### A scan over the pressure to reach a wanted Fermi velocity for FeCo2Ge (Heusler)

The question here is at which pressure the Fermi velocity of FeCo2Ge (Heusler) reaches 2.802 ×10⁵ m/s, within 0.010 ×10⁵ m/s. We answer it with PBE calculations in FLEUR. Runs can be done at 0, 2.5, 5, 7.5 and 10 GPa, but not at any setting in between or beyond.

A first calculation at 0 GPa yields 2.939 ×10⁵ m/s. The first run used the setting at one end of the range, and its value came out too high. That leaves only settings on one side, so the next run uses 2.5 GPa. It gives 2.862 ×10⁵ m/s. A straight line through the last two runs reaches the target at about 4.4 GPa. The nearest available setting is 5 GPa, which gives 2.797 ×10⁵ m/s. This result is close enough, so no further runs are needed.